Among 13 films with (010) faces, we look for an ionisation energy of 4.44 eV, within 0.10 eV. Calculations with PBEsol in GPAW test the candidates one after another. Each crystal structure was first relaxed with r2SCAN, then used in these calculations.

Earlier calculations give the band gap of each candidate. The table lists them.

| candidate | crystal structure | film | band gap (eV) |
|---|---|---|---|
| GaIn3P4(010) | Cm | 6.1 Å | 1.232 |
| PbSO3(010) | P2_1/m | 8.0 Å | 2.325 |
| ZnWO4(010) | P2/c | 11.4 Å | 2.837 |
| GaIn2SbAs2(010) | Cm | 8.6 Å | 0.953 |
| TiSiO4(010) | Cmmm | 6.3 Å | 1.298 |
| Al2Ga2AsP3(010) | Cm | 5.9 Å | 0.420 |
| Al2GaAsP2(010) | Imm2 | 9.8 Å | 0.843 |
| AlIn2Sb3(010) | Imm2 | 20.3 Å | 0.601 |
| Al2GaSb2As(010) | Imm2 | 12.7 Å | 0.503 |
| BiSeI(010) | Pnma | 4.2 Å | 2.068 |
| Si2N2O(010) | Cmc2_1 | 8.3 Å | 3.196 |
| Pb3Se2S(010) | Immm | 6.0 Å | 1.382 |
| Ta2O5(010) | Cmmm | 13.0 Å | 0.729 |

We can use a trend here. Earlier results for films with (010) faces show that the ionisation energy is mostly higher where the band gap is larger. This points to the next candidate.

First up: Si2N2O(010), with an ionisation energy of 6.33 eV.

Too high. We move to a smaller band gap and pick Pb3Se2S(010) (1.382 eV). The result is 4.48 eV.

Close enough. This is the crystal with a result near 4.44 eV, and no more candidates are needed.